Pressure as a control on the minimum direct gap of La2Ti3Ag2O10 (I4/mmm)

The task is to find the pressure at which La2Ti3Ag2O10 (I4/mmm) has a minimum direct gap of 1.831 eV, to within 0.005 eV. The calculations use LDA in Quantum ESPRESSO. The calculations can be set up for the following settings and no others: 0, 2.5, 5, 7.5 and 10 GPa.

The first run, at 0 GPa, gives 1.886 eV. The first result, taken at an end of the range, was too high. This leaves only one direction open. Running with 2.5 GPa gives 1.857 eV. A straight line through the last two runs reaches the target at about 4.7 GPa. The nearest available setting is 5 GPa, which gives 1.829 eV. This falls within the tolerance. The search is complete after three runs.